Goal: find the pressure at which NiICl (R3m) has a mean nearest-neighbour distance of 2.4841 Å (±0.0020 Å). All runs used PBE+D3(BJ) in VASP. Runs are only available at 0, 1, 2 and 4 GPa.

The first run, at 1 GPa, gives 2.5218 Å. Pressure usually brings the atoms closer together. With the current value too high, that points to 2 GPa, and the run there gives 2.5092 Å. The last two runs, joined by a straight line, put the target near 4.0 GPa. The closest available, 4 GPa, gives 2.4855 Å. Close enough to 2.4841 Å, so that ends the search after three runs.